## The pressure that brings GeSn (zinc blende) to a chosen maximum zone-centre phonon frequency without LO shift

The maximum zone-centre phonon frequency without LO shift of GeSn (zinc blende) should come to 229.0 cm⁻¹, within 2.0 cm⁻¹. The question is which pressure achieves this, and PBE calculations in VASP settle it. The calculations could be run only at 0, 1.5, 3, 4.5 and 6 GPa.

The first run, at 4.5 GPa, gives 241.4 cm⁻¹.

So far the value is too high. To learn which way to move, we also run at 1.5 GPa. That gives 225.5 cm⁻¹.

Between 1.5 GPa and 4.5 GPa, the value crosses the target. The next step is 3 GPa, within that interval. It returns 233.7 cm⁻¹.

Here the search comes up empty. The target of 229.0 cm⁻¹ falls between the results of the neighbouring settings 1.5 GPa and 3 GPa. Neither one is close enough. 1.5 GPa comes nearest, with 225.5 cm⁻¹. Interpolating in a straight line suggests the target would be reached at about 2.1 GPa.